## On the density of crystals of space group I4/mmm that contain sulfur and the search for a target value

Among 10 crystals of space group I4/mmm that contain sulfur, we seek one with a density of 6.8 g/cm³ within 0.2 g/cm³. The density is calculated for one candidate at a time with PET-OMat-S in UPET.

Known values of mean atomic mass for the candidates are given below.

```
candidate	mean atomic mass (u)
Sc2MnS4Cl2	38.2
BaAu2S2	119.1
In2AgS4	66.5
CaCu2S2	46.3
CaGe4S5	49.1
Sb2TeS2	87.0
Pb3Te2S	151.5
Sn2Pb2Se3S	115.1
Mg2CdSn2S5	55.9
Ba2HfSe2S2	96.5
```

As earlier results for crystals of space group I4/mmm that contain sulfur show, candidates whose mean atomic mass is higher usually have a density that is higher as well. The search is steered by this trend.

1. We begin with Ba2HfSe2S2, for which the density comes out as 5.5 g/cm³.
2. With the result too low, BaAu2S2 is selected for its higher mean atomic mass (119.1 u). Its calculated value is 8.6 g/cm³.
3. From a straight line through the last two results, a mean atomic mass of about 106.0 u is expected to meet the target. The remaining candidate nearest to this is Sn2Pb2Se3S, at 115.1 u, giving 6.8 g/cm³.

With this result, the desired crystal has been found after three runs in total.